We have 9 sheets that contain tellurium and want one with an ionisation energy of 5.109 eV, within 0.040 eV. The ionisation energy is calculated for one candidate at a time, with r2SCAN using VASP 6.6.1. These calculations start from structures that had been relaxed with r2SCAN+D3(BJ), not with the method used for the values themselves.

The following table shows the band gap of the candidates, as found in earlier calculations.

\begin{tabular}{lrr}
\hline
candidate & form & band gap (eV) \\
\hline
Bi2TeSe2 & single layer & 1.48 \\
Sb4Te5Se & single layer & 0.76 \\
Bi2Te2Se & single layer & 1.16 \\
Sb2Te3 & single layer & 0.94 \\
GaIn5Te3Se3 & single layer & 1.90 \\
BiSb5Te9 & single layer & 0.93 \\
WMoTe4 & single layer & 1.17 \\
WMoTeSe3 & 2 layers & 1.06 \\
Mo2TeSe2S & 2 layers & 1.34 \\
\hline
\end{tabular}

The choice is guided by earlier results for sheets that contain tellurium. In these, a larger band gap mostly comes with a higher ionisation energy. Our first choice is Bi2TeSe2, and its ionisation energy turns out to be 6.164 eV. This is above the target. A smaller band gap should help. Sb4Te5Se has a band gap of 0.76 eV, and its result is 5.010 eV. A linear estimate from the two most recent results suggests a band gap of roughly 0.82 eV. The closest candidate left is BiSb5Te9, at 0.93 eV, which yields 5.123 eV. With this result the search ends: this crystal is the one that was looked for.